This section searches for the pressure that gives ZrB2 (P6/mmm) a volume per atom of 10.066 Å³, with a tolerance of 0.020 Å³. All runs use r2SCAN, as implemented in GPAW 26.7.0. Calculations are available only at 0, 2.5, 5, 7.5 and 10 GPa.

At 0 GPa, the first run yields 10.263 Å³. It is known that pressure lowers the volume per atom. With the value so far too high, the search moves to 2.5 GPa, which yields 10.160 Å³.

From a linear estimate through the last two points, the target lies at about 4.8 GPa. The run at the nearest available setting, 5 GPa, gives 10.062 Å³. With this result inside the tolerance, the search is complete after three runs.

The complete sequence of runs described above is given in the following table.

| pressure (GPa) | volume per atom (Å³) |
|---|---|
| 0 | 10.263 |
| 2.5 | 10.160 |
| 5 | 10.062 |